Which of 12 crystals of three elements has a minimum direct gap of 6.909 eV, within 0.200 eV? We calculate the minimum direct gap for one candidate at a time with r2SCAN in VASP 6.6.1. We used crystal structures relaxed earlier with r2SCAN+D3(BJ).

The candidates and their known mean atomic mass are as follows.

| candidate | mean atomic mass (u) |
|---|---|
| BiBrO (P4/nmm) | 102 |
| Bi2Te2S (R-3m) | 141 |
| Hf2TiS6 (P-3m1) | 66 |
| SnSeS (P6_3mc) | 77 |
| Si2H2O3 (R-3) | 15 |
| Mo2SeS3 (C2/m) | 61 |
| SiPbAs2 (R3m) | 96 |
| ZrHf4Se10 (C2/m) | 106 |
| AlPSe4 (I222) | 62 |
| Pd3P2S8 (P-3m1) | 49 |
| P8TeSe11 (P1) | 62 |
| AlPO4 (I-42m) | 20 |

Looking at earlier results for crystals of three elements, a higher mean atomic mass usually comes with a smaller minimum direct gap. The search makes use of this.

Starting with ZrHf4Se10, the calculation gives 1.105 eV.

Too low, so a lower mean atomic mass is called for. The next choice is Si2H2O3, at 15 u, and it yields 7.010 eV.

So this crystal is the one sought, found in two runs.